## Searching over share of Cs replaced by Rb for a target lattice parameter b in CsGaS2 (C2/c)

For CsGaS2 (C2/c) I wanted the share of Cs replaced by Rb at which the lattice parameter b reaches 12.18 Å, within 0.04 Å. I searched for it with r2SCAN calculations in VASP 6.6.1. Runs can be done at 0, 25, 50, 75 and 100 % and at no other setting.

At 75 %, the first run gave 11.77 Å. The result lies below the target, but one run says nothing about the direction, so I added a run at 25 %. That gave 12.16 Å. Since this lies within the tolerance, no further runs were needed. The search took two runs in total.